We search 11 crystals of space group R3m for a volume per atom of 21.395 Å³ within 0.600 Å³, calculating each candidate separately with WC in SIESTA.

The mean atomic mass is available in advance for every candidate and appears in the table below.

| candidate | mean atomic mass (u) |
|---|---|
| ZnCdSe2 | 84 |
| GaIn4Sb2P3 | 87 |
| TiSnPb2O6 | 68 |
| AlIn3N4 | 53 |
| MgIn3Pt2 | 126 |
| AlGaAsP | 51 |
| CsClO3 | 43 |
| Cd3Hg2Te5 | 138 |
| InAlN2 | 42 |
| LuScBiSb | 138 |
| Ga2In3As3P2 | 77 |

For crystals of space group R3m, earlier results link a higher mean atomic mass to a larger volume per atom in most cases, and the choice of the next candidate follows this trend.

For TiSnPb2O6, the first candidate, the calculation yields 13.103 Å³. That is too low, so the next candidate has a higher mean atomic mass: MgIn3Pt2, at 126 u. It gives 21.450 Å³. The result falls within the tolerance of the target, so this crystal is the one sought, found after two runs.